## Tuning the strain normal to the plane of HgGeS (P3m1) by biaxial strain in the (0001) plane

Target: strain normal to the plane of HgGeS (P3m1) equal to 1.30 %, tolerance 0.30 %. Variable: biaxial strain in the (0001) plane. Method: optB86b-vdW. Program: VASP. Runs are available only at the following settings: -2.4, -1.2, +1.2 and +2.4 %.

The initial calculation at +1.2 % yields −1.41 %.

The current result is too low. It is known that a crystal that is stretched in a plane usually gets thinner across it. Accordingly, −2.4 % is chosen next. Result: 2.49 %.

From a linear estimate the target lies at about −1.3 %. At −1.2 %, the nearest available setting, the value is 1.36 %.

This meets the target within the tolerance, which concludes the search.